This entry identifies which of 12 crystals that contain germanium has an effective hole mass of 1.28 mₑ, within 0.10 mₑ. It calculates the effective hole mass for one candidate at a time with LDA in CP2K. The calculations use crystal structures relaxed beforehand with another method, PBEsol. Earlier calculations provide the band gap of every candidate. The table shows these values.

```
candidate,structure,band gap (eV)
Mg2Ge2N3Cl3,R3,1.7
Ge3N2O3,Cmc2_1,1.2
Ge2Se3S,P1,1.4
Ge2OF2,P4_2/nmc,2.7
Si5GeP8,Cc,0.5
Zn3In2GeO8,Cm,0.7
MgGe2SnN4,Cm,0.7
Si4Ge,R3m,0.5
SiGe,Cm,0.5
Ge2Pb3Te5,R-3m,0.5
Ge2SiN4,P2_1/m,3.1
Si11Ge,P3m1,0.4
```

Among crystals that contain germanium, a larger band gap mostly goes with a larger effective hole mass, according to earlier results. The search uses this to choose candidates. Starting with MgGe2SnN4, the search obtains 0.79 mₑ. That is too low, so the next candidate has a larger band gap: Ge3N2O3, with a band gap of 1.2 eV. It gives 0.93 mₑ. By a linear estimate, the target corresponds to a band gap of about 2.4 eV. Of the candidates left, Ge2OF2 with 2.7 eV comes closest and returns 0.85 mₑ. Contrary to the rule of thumb, the value for Ge2OF2 lies further from the target, so other factors besides the band gap play a part. Since the value lies below the target, the search picks Ge2SiN4, whose band gap of 3.1 eV is larger. It gives 1.31 mₑ. This matches the target of 1.28 mₑ, and the search ends after four runs.